**Determination of the biaxial strain in the (100) plane that yields a target in-plane stress in B3PN2 (I-4m2)**

For B3PN2 (I-4m2), the biaxial strain in the (100) plane is sought that yields an in-plane stress of 13.27 GPa, with a tolerance of 1.00 GPa. Answers are obtained from GFN1-xTB calculations carried out with tblite. In the present work, only the settings -2, -1, +1 and +2 % were accessible to calculation.

An initial calculation at +1 % yields 6.69 GPa. The current value is too low. As more stretching needs more tensile stress, the appropriate next setting is +2 %, for which the calculation returned 12.88 GPa. The result agrees with the target of 13.27 GPa within the tolerance, which concludes the search.